Hunting for a particular mean nearest-neighbour distance among crystals with the half-Heusler structure

The task is to find, among 9 crystals with the half-Heusler structure, one with a mean nearest-neighbour distance of 2.316 Å, give or take 0.010 Å. Candidates are calculated one by one with PBE in ABINIT.

What we do know beforehand is the mean atomic mass of every candidate, as follows.

\begin{tabular}{lr}
\hline
candidate & mean atomic mass (u) \\
\hline
NbFeSb & 90 \\
ZrCoSb & 91 \\
MgAgN & 49 \\
MgAuN & 78 \\
NaCuO & 34 \\
ZrCoAs & 75 \\
LiMgN & 15 \\
RuWSi & 104 \\
AlInHg & 114 \\
\hline
\end{tabular}

For crystals with the half-Heusler structure, past results indicate that the mean atomic mass and the mean nearest-neighbour distance tend to rise together. A higher mean atomic mass therefore points to a larger mean nearest-neighbour distance, which informs the next choice. We start with MgAgN, which gives 2.392 Å. Since the value is above the target, a crystal with a lower mean atomic mass comes next. NaCuO, whose mean atomic mass is 34 u, yields 2.316 Å. With that result, the search has found its crystal, after two runs.